Choice of the thickness of a film with (001) faces for a prescribed density of states near the Fermi level of ZrNi (Cmcm)

Calculations with PBE (GPAW 26.7.0) are used to find the thickness of a film with (001) faces that brings the density of states near the Fermi level of ZrNi (Cmcm) to 1.11 states/eV per atom, within 0.01 states/eV per atom. Calculations are available only at the following settings: 6.1, 8.1, 10.2 and 12.2 Å.

Starting at 10.2 Å, the calculation returns 0.87 states/eV per atom.

Too low. To determine the trend, a second run is made at 6.1 Å, yielding 1.11 states/eV per atom.

This agrees with the target within the tolerance. The search ends after two runs.